### Finding the strain along [010] under uniaxial stress at which AlGaIn2SbAs3 (Pmm2) reaches a target volume per atom

Here the strain along [010] under uniaxial stress is varied until the calculated volume per atom of AlGaIn2SbAs3 (Pmm2) lies within 0.02 Å³ of 27.00 Å³. All runs use PBEsol in GPAW. The available settings are -2, -1, 0, +1 and +2 %, and runs at any other setting are not possible.

A first calculation at 0 % yields 26.76 Å³. The latest result is too low. The next setting is taken from the side indicated by the fact that stretching a crystal usually gives it more volume, so the search proceeds to +1 %, where the value is 26.88 Å³. A linear estimate based on the last two runs gives about +2.0 %, and the run at the nearest available setting, +2 %, results in 26.99 Å³. The result is within the tolerance, so the workflow accepts it and stops the search.

The table below lists every run described above, in the order in which it was made.

```
strain (%)  volume per atom (Å³)
0                          26.76
1                          26.88
2                          26.99
```